### Searching crystals that contain phosphorus for a target Debye temperature

Target: a Debye temperature of 514 K, within 10 K, among 14 crystals that contain phosphorus. Candidates were calculated one by one with PET-OMat-S in UPET. Previous calculations provide the mean nearest-neighbour distance for every candidate, listed below.

\begin{tabular}{lr}
\hline
candidate & mean nearest-neighbour distance (Å) \\
\hline
Al4SbAs2P (Pm) & 2.467 \\
Ba2PbP2 (Cmc2\_1) & 2.949 \\
Mo3As2P (P-62c) & 2.519 \\
ScAlP2 (R3m) & 2.433 \\
AlGa4InAs5P (Cm) & 2.468 \\
AlIn2P2N (P3m1) & 2.301 \\
BaZrPCl (R3m) & 2.794 \\
Ba4Zn2Bi2AsP (Cm) & 2.945 \\
Al2Ga3SbAs3P (Cm) & 2.468 \\
Ga3In3SbP5 (Pm) & 2.474 \\
AlGa2In2P5 (Imm2) & 2.433 \\
TaWMoP3 (R3) & 2.481 \\
Fe3NiP2 (Pmn2\_1) & 2.201 \\
Al5SbAs3P (Cm) & 2.466 \\
\hline
\end{tabular}

Among earlier results for crystals that contain phosphorus, those with a larger mean nearest-neighbour distance mostly have a lower Debye temperature, which guides the choice here.

1. The first candidate is Mo3As2P, with a Debye temperature of 502 K.
2. Below the target, hence a smaller mean nearest-neighbour distance: Ga3In3SbP5, with 2.474 Å, gives 306 K.
3. The result for Ga3In3SbP5 moved away from the target, against the rule of thumb, so the mean nearest-neighbour distance is not all that counts. The search continues. Since the value falls short, we chose AlIn2P2N, with a smaller mean nearest-neighbour distance of 2.301 Å, and obtained 344 K.
4. Since the value falls short, we chose Fe3NiP2, with a smaller mean nearest-neighbour distance of 2.201 Å, and obtained 509 K.

This is the crystal sought, so the search ends here.